**The mean nearest-neighbour distance of C (P6_3/mmc) as a function of biaxial strain in the (0001) plane**

At which biaxial strain in the (0001) plane does the mean nearest-neighbour distance of C (P6_3/mmc) reach 1.426 Å, within 0.001 Å? We answered this with calculations using r2SCAN+rVV10 in VASP 6.6.1. Calculations are available only at 0, +0.5, +1 and +1.5 %, so the answer is limited to these settings.

Starting at +1.5 %, we obtain 1.440 Å.

So far the result is too high. Because stretching a crystal usually moves its atoms apart, the search continued with +1 % and obtained 1.433 Å.

A linear estimate from the last two runs points to about +0.50 %. We used +0.5 %, as near to this as possible, and found 1.426 Å.

With this the target of 1.426 Å is met within the tolerance, and the search is complete.